**Screening of films with (001) faces for a set electron affinity**

Here, 10 films with (001) faces are candidates, and the task is to find one whose electron affinity is 2.7 eV, within 0.1 eV. Electron affinity is calculated for each in turn with r2SCAN in VASP. Structures used here come from an earlier relaxation with PBEsol.

The table below lists the band gap of each candidate, taken from earlier calculations.

```
candidate       crystal structure                     film  band gap (eV)
PbTe(001)               rock salt                    9.6 Å          1.026
Na2S(001)                    Pnma                   16.6 Å          2.490
Ta2SbN5(001)                    –  10 Å, Sb at the surface          0.778
HfO2(001)                I4_1/amd                    7.8 Å          4.284
AlPO4(001)                   P2_1                    4.5 Å          6.396
CaTe(001)               rock salt                    9.4 Å          2.130
Sc2InN3(001)                    –  10 Å, Sc at the surface          0.960
SiGeO4(001)                P2_1/c                    9.3 Å          3.290
Ir2SbAsS2(001)               P2_1                   17.7 Å          0.613
YbTe(001)                       –  12 Å, Yb at the surface          1.752
```

The choice is guided by earlier results for films with (001) faces: those with a larger band gap mostly have a smaller electron affinity. Sc2InN3(001) is the first candidate. Its electron affinity is 2.9 eV. Since the result is too high, PbTe(001) is chosen for its larger band gap (1.026 eV). It gives 3.6 eV. PbTe(001) moved the result away from the target. Band gap is evidently not the only factor, and the search continues. Since the result is too high, Na2S(001) is chosen for its larger band gap (2.490 eV). It gives 1.6 eV. Using a straight line through the last two results, the target band gap is about 1.685 eV. Among the remaining candidates YbTe(001) is closest, at 1.752 eV, and yields 3.2 eV. A straight line through the last two results puts the target at a band gap of about 1.983 eV. Of those left, CaTe(001) comes nearest (2.130 eV), and it gives 2.7 eV. This is within the tolerance of the target, so this crystal is the one sought.